Screening sheets that contain zirconium for a target ionisation energy

The task is to find, among 16 sheets that contain zirconium, a crystal whose ionisation energy is 6.655 eV to within 0.060 eV. Each candidate is calculated separately using GPAW with PBE+D3(BJ).

Before choosing, I collected the mean nearest-neighbour distance of each candidate from earlier calculations, as shown in the following table.

| candidate | form | mean nearest-neighbour distance (Å) |
|---|---|---|
| Zr2HfTiS8 | single layer | 2.4256 |
| ZrS2 | turned 180°, S over S | 2.5565 |
| ZrMo2O8 | single layer | 1.7819 |
| ZrHfSe4 | 3 layers | 2.6726 |
| Zr2HfSe6 | single layer | 2.6773 |
| ZrSnN2Cl2 | single layer | 2.3122 |
| ZrHf2Ti2S10 | 2 layers | 2.4592 |
| Zr2Hf3S10 | single layer | 2.5485 |
| ZrSn3Se8 | single layer | 2.7118 |
| Zr2HfSnSe8 | 2 layers | 2.6726 |
| ZrSn2S6 | 2 layers | 2.5642 |
| Zr3Se2S4 | single layer | 2.5854 |
| ZrHf4Se10 | 2 layers | 2.6717 |
| ZrHfN2Cl2 | single layer | 2.3235 |
| ZrHf3Se8 | single layer | 2.6753 |
| ZrBrN | turned 180°, Br over Br | 2.3860 |

Earlier results for sheets that contain zirconium show that those with a larger mean nearest-neighbour distance mostly have a lower ionisation energy, and I used this to guide my choice.

The first calculation, for ZrSn2S6, gives 6.572 eV. The value is too low. So the next pick is ZrS2, whose mean nearest-neighbour distance is smaller, at 2.5565 Å. It gives 6.386 eV. For ZrS2 the value moved the wrong way, contrary to what the rule of thumb suggests. So the mean nearest-neighbour distance does not decide everything, and I carry on. Since the result is too low, I moved to ZrHf2Ti2S10, whose mean nearest-neighbour distance is smaller at 2.4592 Å. The result is 6.109 eV. The result for ZrHf2Ti2S10 moved away from the target, against the rule of thumb, so the mean nearest-neighbour distance is not all that counts. I continue the search. Since the result is too low, I moved to ZrSnN2Cl2, whose mean nearest-neighbour distance is smaller at 2.3122 Å. The result is 7.070 eV. A straight line through the last two results puts the target at a mean nearest-neighbour distance of about 2.3757 Å. Of the remaining candidates, ZrBrN comes nearest (2.3860 Å), and it gives 6.198 eV. Drawing a straight line through the two latest results suggests a mean nearest-neighbour distance of roughly 2.3473 Å. The closest remaining crystal is ZrHfN2Cl2, at 2.3235 Å, which yields 6.667 eV. With this result, I have found the crystal I was looking for, after six runs.